This example searches 9 crystals of space group P-3m1 that contain nickel for a density of states near the Fermi level of 0.371 states/eV per atom, within 0.040 states/eV per atom. Using SIESTA with PBE, we calculate the candidates one by one. These calculations start from structures that had been relaxed with PBEsol, not with the method used for the values themselves. Each candidate's mean atomic mass is known in advance. The values are as follows.

| candidate | mean atomic mass (u) |
|---|---|
| FeNiTe2 | 92 |
| CdNi2SiO6 | 35 |
| NiSi2 | 38 |
| TiAl2Ni3 | 46 |
| Co2NiSi6 | 38 |
| Co2NiRu3 | 80 |
| CoNi2Si6 | 38 |
| In3Ni2 | 92 |
| Ni2Pt | 104 |

Earlier results for crystals of space group P-3m1 that contain nickel show that those with a higher mean atomic mass mostly have a higher density of states near the Fermi level, and this guides the choice of candidates. Our first choice is Ni2Pt, and its density of states near the Fermi level turns out to be 1.547 states/eV per atom. Too high. NiSi2, with a lower mean atomic mass of 38 u, comes next. It yields 0.291 states/eV per atom. Below the target: a higher mean atomic mass is needed, and TiAl2Ni3, at 46 u, gives 0.385 states/eV per atom. This matches the target within the tolerance, so this crystal is the one we were looking for.